The aim is to find which of 12 crystals that contain indium has a bulk modulus of 64.64 GPa, within 2.00 GPa. The bulk modulus is calculated for one candidate at a time with rVV10 in the unnamed code. The following values of the volume per atom come from earlier calculations on the candidates.

```
candidate    structure  volume per atom (Å³)
Y2InCu          P4/mmm                  24.5
InBPN            P-6m2                  18.2
InSbS             C2/m                  30.2
Sc5InSbN5         P3m1                  17.0
AlGa2InO6           Cm                  11.5
In2GeBi2Te7      P-3m1                  33.4
InGeTe3            R-3                  32.9
InGe2SbS5         P3m1                  22.7
HfIn2Se3        P2_1/m                  28.4
In2Ge2S5         P-3m1                  22.8
GaInSe2         P6_3mc                  28.2
In2TeSe            R3m                  33.7
```

The candidates are crystals that contain indium. For such crystals that contain indium, earlier results link a larger volume per atom with a lower bulk modulus in most cases. The choice relies on this link.

For the first candidate, InGeTe3, the bulk modulus comes out as 27.31 GPa. Below target. Next is In2Ge2S5, chosen for its smaller volume per atom (22.8 Å³), with the result 40.38 GPa. Since the value is below the target, a crystal with a smaller volume per atom is chosen next. This is Sc5InSbN5 (17.0 Å³), which gives 108.50 GPa. On a linear estimate, the target corresponds to a volume per atom of about 20.7 Å³. Among the candidates not yet tried, InGe2SbS5 is closest with 22.7 Å³. Its result is 42.40 GPa. Joining the two most recent results by a straight line indicates a volume per atom of about 20.8 Å³. Among those left, InBPN (18.2 Å³) lies nearest and gives 63.55 GPa. The value falls inside the tolerance. This is the crystal the search was for.